Among 9 sheets that contain yttrium, one with a minimum direct gap of 2.730 eV within 0.100 eV is sought. The calculations use PBE+D3(BJ) in GPAW, one candidate at a time. Listed here is mean nearest-neighbour distance for the candidates, as found in earlier calculations.

| candidate | form | mean nearest-neighbour distance (Å) |
|---|---|---|
| Y2Se3 | single layer | 2.792 |
| YIO | 2 layers | 2.610 |
| YBi2SbS6 | 2 layers | 2.672 |
| YBiTe3 | 2 layers | 3.035 |
| YBiSe2S | 2 layers | 2.785 |
| YCl3 | single layer | 2.640 |
| YBr3 | 3 layers | 2.794 |
| YScCl6 | single layer | 2.514 |
| Y2Te2Se | parallel, Te over Te | 2.959 |

Guiding the choice is a rule from earlier results for sheets that contain yttrium: as mean nearest-neighbour distance rises, minimum direct gap mostly falls.

For the first candidate, YCl3, the minimum direct gap comes out at 4.984 eV. Since the result is above the target, Y2Te2Se is chosen next for its larger mean nearest-neighbour distance of 2.959 Å. Its result is 1.341 eV. Joining the last two results by a straight line gives a mean nearest-neighbour distance of about 2.837 Å. YBr3, with 2.794 Å, is nearest among those left and yields 3.755 eV. After three runs, the search has not found the wanted crystal. The results so far, together with the rule that guided the search, place its mean nearest-neighbour distance between 2.794 Å and 2.959 Å, yet none of the untried candidates falls in that range. The closest result came from YBr3, with 3.755 eV.